Density among crystals that contain vanadium

The task is to find, among 14 crystals that contain vanadium, one with a density of 4.846 g/cm³, within 0.200 g/cm³. Candidates are calculated one by one with PBEsol in SIESTA.

The following table gives the mean atomic mass, known in advance, for all candidates:

```
candidate   structure  mean atomic mass (u)
V4Ni4Si3Ge         Pm                 49.62
LiVCu2S4        P-42m                 39.15
VCd2SbAs4        Pmm2                 87.15
HfNb2VO8         Pmmm                 45.27
TiTa2VO8           Cm                 49.06
TaNb2VN4        P-6m2                 59.22
TiVSi3Ge           C2                 42.62
TiVSi4           Amm2                 35.19
TaVO5            Cmcm                 44.56
TiVW2O8          Cmm2                 49.54
ZrVO4              Pc                 34.36
VNi2PtSi4          Pm                 59.47
VGaNi2        Heusler                 59.51
TaVW2            Pmmm                149.89
```

Earlier results for crystals that contain vanadium show that a higher mean atomic mass mostly goes with a higher density. This guides the choice among these candidates.

LiVCu2S4 is calculated first and gives 3.097 g/cm³.

The result is below the target, so we pick a crystal with a higher mean atomic mass. This is TaNb2VN4, with 59.22 u. It yields 9.676 g/cm³.

A linear estimate from the last two results points to a mean atomic mass of about 44.49 u. The closest candidate left is TaVO5, with 44.56 u. Its result is 4.764 g/cm³.

Its result meets the target of 4.846 g/cm³. This crystal is the answer.